### Finding a wanted minimum direct gap among films that contain fluorine

Which of 9 films that contain fluorine has a minimum direct gap of 4.51 eV, within 0.10 eV? To answer this, the minimum direct gap is computed with PBEsol, using CP2K, for one candidate at a time. From earlier calculations, the mean nearest-neighbour distance is known for every candidate. The values are shown below.

```
candidate,crystal structure,film,mean nearest-neighbour distance (Å)
MgF2(001),rutile,7.6 Å,1.9426
PbF2(001),–,"8 Å, Pb at the surface",2.4051
Rb3Sr3C3S2O7F3(11-20),–,"8 Å, S at the surface",1.8821
SrF2(110),fluorite,16.3 Å,2.4720
CdPbF4(001),–,"8 Å, Cd at the surface",2.2896
Rb3Sr3Se2C3O7F3(11-20),–,"8 Å, Se at the surface",1.8950
NaF(001),rock salt,11.7 Å,2.3287
SnPbF4(001),–,"8 Å, Sn at the surface",2.3402
RbSrCO3F(11-20),–,"8 Å, O at the surface",1.8443
```

The choice is guided by earlier results for films that contain fluorine, in which a larger mean nearest-neighbour distance was mostly accompanied by a larger minimum direct gap.

The first candidate is CdPbF4(001), whose minimum direct gap comes out as 3.89 eV. Since the result is below the target, a crystal with a larger mean nearest-neighbour distance is chosen next. This is PbF2(001), whose mean nearest-neighbour distance is 2.4051 Å, and its result is 4.49 eV. Since this result is within the tolerance of the target value, the search among the candidates is complete.